Tuning the c-axis lattice thermal conductivity at 300 K of AlBP2 (R3m): a search over strain along [11-20] under uniaxial stress

The aim is to find the strain along [11-20] under uniaxial stress at which the c-axis lattice thermal conductivity at 300 K of AlBP2 (R3m) reaches 57.2 W/(m K), to within 0.4 W/(m K). This is determined from calculations with PBEsol in VASP 6.6.1. Runs can be carried out at -1, 0, +1 and +2 %, and nowhere in between.

Starting at +2 %, the result is 53.7 W/(m K). A value below the target from the first run, taken at an end of the range, leaves only one direction open. Next in that direction is +1 %, with a result of 56.5 W/(m K). The change was in the right direction but insufficient. At -1 %, further along, the result is 60.8 W/(m K). With the target between the values found at -1 % and +1 %, the next run is made at 0 %, giving 57.4 W/(m K). The run at 0 % gives 57.4 W/(m K), which meets the target of 57.2 W/(m K). This took four runs in all.

The table below gives every run, in chronological order.

\begin{tabular}{lr}
\hline
strain (\%) & c-axis lattice thermal conductivity at 300 K (W/(m K)) \\
\hline
2 & 53.7 \\
1 & 56.5 \\
-1 & 60.8 \\
0 & 57.4 \\
\hline
\end{tabular}